This search asks which pressure gives SiGe (P3m1) a change in volume per atom of -4.6 %, to within 0.2 %. Each step is a Tersoff calculation in LAMMPS. Each candidate setting must come from this list: 1.5, 3, 4.5 and 6 GPa.

At 6 GPa, the calculation returns -5.9 %.

No setting lies past the first one, and that first run gives a value that is too low. The search therefore turns to the remaining side and tries 3 GPa, which produces -3.2 %.

Drawing a straight line through the two latest points puts the target near 4.6 GPa. At 4.5 GPa, the nearest setting we can use, the value is -4.6 %.

The value falls inside the tolerance around the target, which ends the search after three runs.